My aim was a crystal with a formation energy of -0.09 eV/atom, within 0.02 eV/atom, chosen from 15 crystals of space group R3m that contain tellurium. I calculated each candidate's formation energy in turn with PBE+D3 in CP2K. For each candidate, the volume per atom is known from earlier calculations. Here are the values.

```
candidate   volume per atom (Å³)
MgZn3HgTe5                31.138
HgPbTe2                   38.516
BiSb3Te6                  33.495
Zn5Hg2TeS6                22.546
Cd5Hg2TeS6                26.971
Sb2Te2S                   29.682
BiSbTe3                   33.861
CdHgTeSe                  32.188
Zn4CdTeS4                 22.275
In2TeSe                   33.305
BiSbTe2Se                 32.538
Ga2TeSe                   28.184
GaInTeSe                  30.650
Al2TeSe                   28.369
ZnHgTeSe                  29.048
```

Earlier results offer a useful hint for crystals of space group R3m that contain tellurium. Those with a larger volume per atom mostly also have a higher formation energy, so I chose with that in mind.

The first candidate is BiSbTe3, and its formation energy comes out as -0.20 eV/atom. Falling short of the target, I turned to a crystal with a larger volume per atom, HgPbTe2 at 38.516 Å³. It gives -0.10 eV/atom. So this is the crystal the search was meant to find.